Density of Na4TeO5 (P-1) as a function of pressure

The question is at which pressure the density of Na4TeO5 (P-1) reaches 4.105 g/cm³, within 0.040 g/cm³. We answer it with PBE calculations in VASP. Only the settings 0, 4, 8, 12 and 16 GPa can be used here, so any value in between has to be judged from these runs.

Run 1 is at 0 GPa and yields 3.881 g/cm³.

At this point the result is too low. It is known that pressure raises the density. Following that, the next run uses 4 GPa, and the value there is 4.128 g/cm³.

That result is close enough to the target, and the search ends.

Exactly 4.105 g/cm³ corresponds, by interpolation between the runs, to about 3.63 GPa.